The question is at which biaxial strain in the (001) plane the volume per atom of Ga2SbP (P-4m2) reaches 25.124 Å³, within 0.040 Å³. Calculations with PBEsol in CP2K answer it. The set of accessible settings is limited to 0, +1, +2 and +3 %.

A first run at 0 % gives 24.553 Å³. The last result was too low. It follows from physics that stretching a crystal usually gives it more volume. The search accordingly proceeds to +2 %. The run gives 25.104 Å³. The tolerance is met. The search concludes with two runs in total.